To find the thickness of a film with (110) faces that brings the electron affinity of HgTe (zinc blende) to 4.133 eV, within a tolerance of 0.040 eV, a sequence of optB88-vdW calculations was run with SIESTA. Before these calculations, all structures were relaxed using PBE. Because runs can be performed only at 4.7, 7.1, 9.4 and 11.8 Å, the discussion that follows is confined to these settings.

A calculation at 11.8 Å provides the starting value of 4.514 eV.

A value that is too high at the very end of the range leaves only the settings on one side to be tried, and the search accordingly moved to 7.1 Å, where the result was 4.131 eV.

The search is complete after two runs: 7.1 Å gives 4.131 eV, which meets the target.